Calculations with PBEsol in GPAW are used to find the strain along [001] under uniaxial stress at which the band gap of AlGaIn2As4 (P-42m) comes to 0.25 eV, within 0.01 eV. Relaxation of the crystal structures was carried out earlier with r2SCAN. Runs are possible at -0.8, 0, +0.8 and +1.6 % and at no other settings.

A first run was made at 0 %, giving 0.23 eV. A second run at +1.6 % was needed, because the value was too low and one run alone gives no direction. It yielded 0.16 eV. According to a straight line through the last two points, the target lies at about −0.46 %. A run at the nearest setting, −0.8 %, yielded 0.26 eV. The tolerance is met, so the search is ended here.